**Reaching a target density in In2Cu2Se3S (C2) through the share of Se replaced by Te**

To find the share of Se replaced by Te at which In2Cu2Se3S (C2) has a density of 5.65 g/cm³ (within 0.02 g/cm³), I ran PET-MAD-S 1.6 calculations in UPET. We can run the calculations at 0, 33.3, 66.7 and 100 % and at no other setting.

At 33.3 %, the first calculation gives 5.61 g/cm³. The result lies below the target, so a second point is needed to find the direction. At 66.7 % the value is 5.71 g/cm³. No available setting hits 5.65 g/cm³ within the tolerance. The target falls between 33.3 % and 66.7 %, and of these 33.3 % comes closest with 5.61 g/cm³. Linear interpolation between them puts the target at roughly 47 %.